Goal: find among 11 crystals of space group I-42m a crystal whose band gap is 0.39 eV, within 0.08 eV. Each candidate was calculated separately with LDA in GPAW. The candidates and their already known mean atomic masses were as follows.

```
candidate	mean atomic mass (u)
Au2HgSiTe4	141.63
Mg2GaAgS4	44.31
Na4Mg3ZnAs4	44.16
In4Sb2AsP	101.09
Hg2GeSe4	112.81
KYNb2O6	40.98
SrTi2PbO6	48.65
ZnCu2SiS4	43.60
SrCaTi2O6	31.94
Ga4Fe2WMoGe4	80.07
Cu2HgSiSe4	83.96
```

Earlier results had shown that, for crystals of space group I-42m, the mean atomic mass and band gap mostly move in opposite directions, a higher mean atomic mass going with a smaller band gap. This informed the choice. The search began with Na4Mg3ZnAs4. Its band gap was 0.89 eV. Since the result was too high, we chose SrTi2PbO6, with a higher mean atomic mass (48.65 u). Its result was 1.79 eV. The result for SrTi2PbO6 moved away from the target, against the rule of thumb, so the mean atomic mass was not all that counted. The search went on. Since the result was too high, we chose Hg2GeSe4, with a higher mean atomic mass (112.81 u). Its result was 0.40 eV. This was the crystal we were looking for, so the search ended after three runs.